For InCuCl4 (P2/m), we vary the pressure until the density matches 4.1 g/cm³ within 0.1 g/cm³. All runs use PBE+D3(BJ) in the unnamed code. The available settings are limited to 0, 2, 4 and 8 GPa.

We start at 0 GPa and obtain 3.9 g/cm³. So far the result is too low. From physics, pressure raises the density. This points to 4 GPa, and the run gives 4.4 g/cm³. A straight line through the last two runs reaches the target at about 1.6 GPa. The nearest available setting is 2 GPa, which gives 4.2 g/cm³. This lies within the tolerance of the target, and the search ends here.

The table below lists all runs described above in the order in which we performed them.

```
pressure (GPa)  density (g/cm³)
0                           3.9
4                           4.4
2                           4.2
```